Data on BP (zinc blende): biaxial strain in the (001) plane and the resulting maximum zone-centre phonon frequency without LO shift

At which biaxial strain in the (001) plane does the maximum zone-centre phonon frequency without LO shift of BP (zinc blende) come to 781.3 cm⁻¹, within 1.0 cm⁻¹? Calculations with PBE in Quantum ESPRESSO 7.5 are used to answer this. Calculations are available only at the following settings: 0, +0.8, +1.6 and +2.4 %.

Starting at +2.4 %, the result is 773.2 cm⁻¹. The search proceeds to +1.6 % and obtains 781.9 cm⁻¹. This follows from the first run, made at the edge of the range, having returned too low a value, which left only one side to explore. The search ends at +1.6 %, where the value of 781.9 cm⁻¹ meets the target of 781.3 cm⁻¹. An interpolation between the runs places exactly 781.3 cm⁻¹ at about +1.655 %.